Among 13 crystals of space group Pmm2, one with a shear modulus of 83.06 GPa to within 3.00 GPa is sought. Candidates are calculated one after another, using SevenNet-0 in SevenNet 0.13.0. The table below lists the mean nearest-neighbour distance of each candidate, taken from earlier calculations.

| candidate | mean nearest-neighbour distance (Å) |
|---|---|
| BaSrHfTiO6 | 2.1321 |
| ZnCdHg2Te4 | 2.7780 |
| ZrMoN2 | 2.2279 |
| FeCoNi2 | 2.4567 |
| ZnHg2PbTe4 | 2.8160 |
| BaSrZr2O6 | 2.2442 |
| NiCu5Sn2 | 2.6230 |
| NaLaZr2O6 | 2.1488 |
| Al6CoNi3Rh2 | 2.5156 |
| Ta3Nb3As2P4 | 2.5348 |
| NiCu5AgPt | 2.5584 |
| ZrTiW2Si4 | 2.5856 |
| Fe2CoNiPt3Rh | 2.5975 |

For crystals of space group Pmm2, earlier results indicate that the shear modulus is mostly lower where the mean nearest-neighbour distance is larger. This trend is used to select the next candidate.

Al6CoNi3Rh2 is calculated first. Its shear modulus is 34.32 GPa. Since the value falls short of the target, the search moves to a smaller mean nearest-neighbour distance and takes BaSrHfTiO6 (2.1321 Å). Its result is 81.43 GPa. The calculation for BaSrHfTiO6 yields 81.43 GPa and thereby meets the target, after two runs.